The question now is at which biaxial strain in the (111) plane the strain normal to the plane of LaAlO3 (cubic perovskite) reaches 1.047 %, to within 0.100 %. I answer it with PBEsol calculations in the unnamed code. My calculations are limited to the following settings: -2, -1, +1 and +2 %.

At +1 % I obtain −0.471 %. The value so far is too low. Since a crystal that is stretched in a plane usually gets thinner across it, I move to −1 %, which gives 0.494 %. A straight line through the last two runs reaches the target at about −2.1 %. The nearest setting available is −2 %, which gives 1.014 %. That meets the target 1.047 % within the tolerance, and I stop.